### Searching crystals that contain sulfur for a wanted band gap

Using HSE06@PBE in GPAW, we calculate the band gap of 9 crystals that contain sulfur one at a time until one comes to 1.987 eV, within 0.030 eV. We took the crystal structures as relaxed beforehand with LDA. The table below lists the known mean atomic mass of each candidate.

```
candidate        structure  mean atomic mass (u)
K2PtSeS               Pmmm                 76.86
SrAu2S4             I4_1/a                 87.11
Cs2Hg2Sb2SeS5           Cm                 95.82
Au4S3O3                 C2                 93.21
HfS2              P4_2/nmc                 80.87
LuAlGa2S6               R3                 53.38
ZnS            zinc blende                 48.72
Cd6Te3SeS2              Cm                100.03
CsHgSbS3            Cmc2_1                 91.91
```

Previous results for crystals that contain sulfur point to a simple trend, in which those with a higher mean atomic mass mostly have a smaller band gap. The choice of candidates follows this trend.

Starting with Cs2Hg2Sb2SeS5, we get 1.844 eV. To bring the result up, we choose CsHgSbS3, whose mean atomic mass is lower at 91.91 u. The calculation gives 1.977 eV. This crystal meets the target of 1.987 eV within the tolerance, which ends the search after two runs.